Which thickness of a film with (11-20) faces brings the mean nearest-neighbour distance of LiGaSe2 (R3m) to 2.3512 Å, within 0.0010 Å? PET-OMAD-S calculations in UPET 0.3.1 are made at several settings to find out. Runs are available only at 4.1, 6.1, 8.1 and 10.1 Å.

A first calculation at 4.1 Å yields 2.3371 Å. The starting setting lay at the limit of the range, and its value was below the target. All remaining candidates lay on one side of it. 8.1 Å was tried next and gave 2.3515 Å. This is within the tolerance. The search ends after two runs.